## Pressure needed to reach a target minimum direct gap in BaCaTi2O6 (Pm)

We look for the pressure at which the minimum direct gap of BaCaTi2O6 (Pm) equals 2.11 eV, allowing a tolerance of 0.01 eV. The answer comes from calculations with PBEsol in GPAW 26.7.0. The runs were limited to 0, 4, 8 and 12 GPa, and any answer has to be chosen from among these settings.

The first run, at 0 GPa, gives 2.25 eV. The search began at one boundary of the settings, where the value proved too high. Moving to the only side left, it tries 4 GPa and finds 2.16 eV.

From the last two runs, a linear estimate places the target at roughly 6.2 GPa. The next run is at 8 GPa, the closest available setting, and yields 2.11 eV. This is close enough to 2.11 eV to stop, after three runs in total.